We want to know at what biaxial strain in the (001) plane the mean nearest-neighbour distance of Zn8Te3Se3S2 (Pm) comes to 2.4307 Å, give or take 0.0020 Å. To find out, we run PBE in VASP 6.6.1. Runs can only be done at the following settings: -4.5, -3, -1.5 and 0 %.

Starting at 0 %, we obtain 2.4673 Å. A value that is too high has to be corrected, and because stretching a crystal usually moves its atoms apart, the correction means going to −1.5 %. That run gives 2.4566 Å. Fitting a straight line to the last two points gives about −5.1 %. The closest setting we can use is −4.5 %, with a result of 2.4303 Å. The result lies within the tolerance, which completes the search.